Goal: find the biaxial strain in the (0001) plane at which the volume per atom of ZnHgSeS (P3m1) equals 23.639 Å³ to within 0.030 Å³. Method: LDA calculations in CP2K. Runs can be done at -0.8, 0, +0.8 and +1.6 %, and at no other setting.

The first run, at +0.8 %, gives 23.413 Å³.

At this point the result is too low. It is known that stretching a crystal usually gives it more volume. Applying this, the next setting is +1.6 %, and the run gives 23.647 Å³.

The value is close enough to the target of 23.639 Å³, so no further run is needed.